**Matching a target band gap among crystals of four elements**

The search covers 9 crystals of four elements. The goal is a band gap of 0.716 eV, within 0.060 eV. Each candidate is calculated in turn with PBE+D4 in CP2K. All calculations start from structures relaxed with PBE.

The candidates and their known mean atomic mass are as follows:

```
candidate     structure  mean atomic mass (u)
Zn2CdHgSe4         P3m1                 94.96
AlGa6InSb8        F-43m                 95.89
MgZn3Cd2O6           C2                 45.10
Al6Cd4SO12        I-43m                 36.33
GaCuAsCl             Cc                 60.91
Ba4MgZnAs4         I222                 93.87
Al4InAs2P3           Cm                 46.55
AlGa3AsP3            Cm                 50.50
AlGa4In7As12         P1                 83.69
```

Earlier results for crystals of four elements show that a higher mean atomic mass mostly goes with a smaller band gap. This guides the choice among the candidates.

Al6Cd4SO12 goes first and gives 2.727 eV.

The result is above the target, so a crystal with a higher mean atomic mass comes next. This is Ba4MgZnAs4, with 93.87 u. Its result is 0.720 eV.

This is the crystal sought. The search took two runs.